## Matching a required ionisation energy within films that contain arsenic

The search covers 13 films that contain arsenic. Target: an ionisation energy of 4.204 eV, tolerance 0.050 eV. Each candidate is calculated separately with r2SCAN+D3(BJ) in GPAW. The crystal structures were relaxed beforehand with a different method, PBEsol.

Known band gaps of the candidates, from earlier calculations, are as follows.

| candidate | crystal structure | film | band gap (eV) |
|---|---|---|---|
| Ga5As3P2(100) | Imm2 | 7.9 Å | 1.4 |
| Al2Ga2In2As3P3(100) | – | 8 Å, P at the surface | 1.4 |
| Al3AsP2(11-20) | P3m1 | 9.8 Å | 1.2 |
| In2AsP(11-20) | P3m1 | 8.4 Å | 1.7 |
| LiAsSe2(010) | Cc | 5.4 Å | 1.2 |
| GaIn2AsP2(100) | Imm2 | 8.2 Å | 1.4 |
| Al2Ga2In2Sb3As3(100) | – | 8 Å, Sb at the surface | 0.6 |
| Al2GaAs3(100) | I-4m2 | 4.0 Å | 2.1 |
| AlGaInAs3(100) | – | 8 Å, As at the surface | 1.3 |
| Li2AlAuAs2(11-20) | R3m | 8.5 Å | 0.8 |
| Al2GaAs2P(11-20) | P3m1 | 7.9 Å | 1.4 |
| AlGa4As5(100) | Imm2 | 4.0 Å | 2.0 |
| Cd2AsCl(11-20) | P3m1 | 4.4 Å | 2.1 |

The choice of candidate follows a trend seen in earlier results for films that contain arsenic. There, a larger band gap mostly comes with a higher ionisation energy. The search starts with In2AsP(11-20), which gives 5.472 eV. The result is above the target, so the next candidate has a smaller band gap: Li2AlAuAs2(11-20), at 0.8 eV. It gives 4.189 eV. This crystal meets the target of 4.204 eV within tolerance. The search ends after two runs.